The task was to find the thickness of a film with (100) faces at which the minimum direct gap of BSbO4 (I-4) reached 5.0 eV, within 0.1 eV. This was determined with HSE06@PBE calculations in GPAW. The crystal structures had been relaxed with r2SCAN beforehand. Runs were possible only at 4.8, 7.2, 9.6 and 12 Å.

The first run, at 9.6 Å, gave 4.6 eV. This was too low. With only one run, the direction was not yet known, so a second run was made at 12 Å. It gave 4.4 eV. Reversing direction after the wrong step, a run at 7.2 Å yielded 4.9 eV. The result met the target of 5.0 eV within the tolerance, so no further runs were made.

A complete log of the runs, in order of execution, follows.

\begin{tabular}{lr}
\hline
thickness (Å) & minimum direct gap (eV) \\
\hline
9.6 & 4.6 \\
12 & 4.4 \\
7.2 & 4.9 \\
\hline
\end{tabular}